Aim: to find which of 8 films that contain tellurium has an electron affinity of 4.0 eV, within 0.1 eV. The electron affinity is calculated with PBEsol+D3 in GPAW 26.7.0, one candidate at a time. The crystal structures had been relaxed beforehand with r2SCAN. Earlier calculations give the following values of band gap for the candidates.

| candidate | crystal structure | film | band gap (eV) |
|---|---|---|---|
| Cs2TeCl6(111) | Fm-3m | 18.1 Å | 2.666 |
| MgTe(10-10) | wurtzite | 15.8 Å | 2.389 |
| MgCd2Te2Se(11-20) | P3m1 | 6.7 Å | 1.820 |
| BeCd4Te3Se2(010) | Cm | 6.5 Å | 1.689 |
| Mg5Te3Se2(100) | C2/m | 4.6 Å | 1.425 |
| ZnHgTeSe(11-20) | R3m | 4.3 Å | 1.930 |
| ZnHgTeS(11-20) | P3m1 | 8.6 Å | 1.209 |
| HgZnTe2(11-20) | R3m | 11.1 Å | 0.893 |

Within films that contain tellurium, the band gap and the electron affinity have so far tended to move in opposite directions, those with a larger band gap mostly having a smaller electron affinity. This informs the selection. Candidate 1: ZnHgTeSe(11-20). Result: 3.5 eV. The result falls short of the target. The next candidate therefore has a smaller band gap: ZnHgTeS(11-20) (1.209 eV), which gives 4.4 eV. Estimate (straight line through the last two results): band gap about 1.529 eV. Nearest remaining: Mg5Te3Se2(100) (1.425 eV). Result: 4.0 eV. This crystal meets the target of 4.0 eV, which concludes the search after three runs.